The aim was to find the pressure at which Al2PN (P3m1) attained a lattice parameter c of 5.694 Å within 0.008 Å. Calculations were performed with r2SCAN in VASP 6.6.1. Only the settings 0, 5, 10 and 15 GPa were available for the calculations.

At 0 GPa, the initial run resulted in 5.755 Å.

The value obtained so far was too high. Since pressure usually shortens the lattice parameters, the search moved to 10 GPa, which gave 5.648 Å.

A linear estimate based on the last two runs gave about 5.7 GPa, and the next calculation was made at the nearest setting, 5 GPa. It gave 5.697 Å.

The target of 5.694 Å was thus met within the tolerance, and no further runs were made.